# Search over share of Al replaced by Ga for a wanted density of LiAlO2 (R-3m)

Which share of Al replaced by Ga gives LiAlO2 (R-3m) a density of 3.255 g/cm³ within 0.080 g/cm³? Runs with MACE-MPA-0 in MACE 0.3.16 answer this. Calculations can be run at 0, 33.3, 66.7 and 100 % and at no other settings.

Starting at 33.3 %, the result is 3.879 g/cm³. The value is too high, and the direction is not yet known. A second run at 0 % gives 3.289 g/cm³. That matches 3.255 g/cm³ within tolerance, and the search stops here, after two runs.